# Finding the pressure at which Nb (bcc) attains a chosen mean nearest-neighbour distance

At what pressure does Nb (bcc) reach a mean nearest-neighbour distance of 2.8455 Å, within 0.0020 Å? I addressed this with a series of SevenNet-l3i5 calculations in SevenNet. Calculations can be carried out only at the following settings: 0, 2, 4 and 6 GPa.

I started the search at 4 GPa, which gave 2.8551 Å.

The value obtained so far was too high. Since pressure usually brings the atoms closer together, I chose 6 GPa as the next setting, which gave 2.8453 Å. The result agrees with the target within the tolerance, and the search was complete after two runs.